Required biaxial strain in the (001) plane for a given density of NiPdGe2 (P2_1/m)

I want to know at what biaxial strain in the (001) plane the density of NiPdGe2 (P2_1/m) comes to 8.90 g/cm³, within 0.02 g/cm³, and I determine this from LDA calculations run in VASP. For this check, calculations are possible at -3, -1.5, 0, +1.5 and +3 % only, and I cannot add intermediate settings.

Starting point: -1.5 %, with a result of 9.19 g/cm³. It is known that stretching a crystal usually lowers its density. The value I have is too high, so I stepped to 0 % on the appropriate side and obtained 9.09 g/cm³. The straight line through the last two results meets the target at about +2.9 %. At +3 %, the closest setting, the result is 8.89 g/cm³. This value is acceptable, and I stopped the search.